Which of 13 crystals that contain oxygen has a band gap of 2.4 eV, within 0.1 eV? We calculate the band gap for one candidate at a time. Each run uses PBE in CP2K. We start from known values. The table shows the formation energy of each candidate, taken from earlier calculations.

| candidate | structure | formation energy (eV/atom) |
|---|---|---|
| NbMoO4 | Pmn2_1 | −2.1302 |
| BaSr2Hf3O9 | P4/mmm | −3.4296 |
| TiSi3O8 | Cmmm | −2.6060 |
| SrNi4PbO6 | Cmmm | −1.0922 |
| ZrHfCO | P4/mmm | −1.7060 |
| Sc2ZrPbO6 | Pmn2_1 | −2.9536 |
| SrTiSnPbO6 | P4/mmm | −2.1620 |
| HfPbO4 | P-4m2 | −2.1550 |
| Sr2TiIrO6 | P4/mcc | −2.3938 |
| HfSnO4 | P2_12_12 | −2.4989 |
| Mg4PdO6 | R-3c | −1.7228 |
| ZrTeO4 | Cmmm | −1.9868 |
| Sr3Hf2SnO9 | P4/mmm | −2.9697 |

We know something about crystals that contain oxygen from earlier results. When their formation energy rises, their band gap mostly falls. So a candidate with a higher formation energy likely has a smaller band gap.

We start with HfPbO4. The result is 0.4 eV. Too low. We move to a lower formation energy and choose Sr3Hf2SnO9 (−2.9697 eV/atom). The result is 2.5 eV. The value agrees with 2.4 eV within the tolerance. So this crystal is the one we wanted.